Calculations with r2SCAN in VASP 6.6.1 are used to determine the pressure at which Y3NbO7 (Cmmm) has a lattice parameter c of 3.782 Å, to within 0.003 Å. Calculations are available only at the following settings: 0, 5, 10 and 20 GPa.

The first run, at 0 GPa, gives 3.810 Å. The current value is too high, and the physics offers a clear guide here: pressure usually shortens the lattice parameters. Following this, the search turns to 5 GPa, where the value is 3.796 Å. From a linear estimate based on the last two runs, the target should lie near 10.0 GPa. A run at the nearest available setting, 10 GPa, gives 3.783 Å. This meets the target of 3.782 Å within the tolerance, which concludes the search after three runs.